Which biaxial strain in the (001) plane gives GeO2 (rutile) the wanted band gap

The question is at which biaxial strain in the (001) plane the band gap of GeO2 (rutile) reaches 1.27 eV, within 0.02 eV. I answered it with PBEsol calculations in GPAW. We can only run the calculations at -2, -1, 0, +1 and +2 %.

I started at 0 %, which gives 1.44 eV.

Too high. One point does not tell which way to move, so the next run is at -1 % and gives 1.54 eV.

A straight line through the last two runs reaches the target at about +1.7 %. The nearest available setting is +2 %, which gives 1.28 eV.

So the setting is +2 %: it gives 1.28 eV, close enough to 1.27 eV.

Below is each run mentioned so far, in the sequence in which it was carried out.

| strain (%) | band gap (eV) |
|---|---|
| 0 | 1.44 |
| -1 | 1.54 |
| 2 | 1.28 |